To identify which of 10 crystals that contain silicon has a band gap of 3.75 eV, within 0.10 eV, candidates are calculated singly with HSE06 in the unnamed plane-wave code.

For each candidate, the mean nearest-neighbour distance from previous calculations is given in the table below.

```
candidate           mean nearest-neighbour distance (Å)
CoPt2W2Si4 (P3m1)                                2.3913
SiS2 (C222_1)                                    2.1300
VMoSi2C4 (P3m1)                                  1.8981
VSi2 (Fddd)                                      2.4391
Cu2HgSiTeSeS2 (Cm)                               2.3169
CdSiN2 (Pna2_1)                                  1.8695
CdCuAgSiS4 (I-4)                                 2.2688
SiPbP2 (I-42d)                                   2.4246
Ti2VSi4Ge2 (C222)                                2.5433
CaSiF6 (Fm-3m)                                   1.7597
```

In earlier results for crystals that contain silicon, the band gap is mostly smaller when the mean nearest-neighbour distance is larger. This relation is used to select the next candidate. First, VSi2 is calculated. Its band gap is 0.00 eV. The value lies below the target, so SiS2, whose mean nearest-neighbour distance is smaller at 2.1300 Å, is calculated next. It gives 3.72 eV. The search ends here, since this crystal meets the target within the tolerance.